We looked for the strain along [010] under uniaxial stress at which the volume per atom of MgCuAg (Imma) comes to 16.33 Å³, give or take 0.01 Å³. All runs were done with PET-OMAD-S in UPET. The available runs cover -2, -1, 0, +1 and +2 %, and nothing in between or beyond.

We start at 0 %, which gives 16.27 Å³. So far the result is too low. We know that stretching a crystal usually gives it more volume, so the search moves to +1 %. That run gives 16.33 Å³. That counts as a match for the target, and the search ends here after two runs.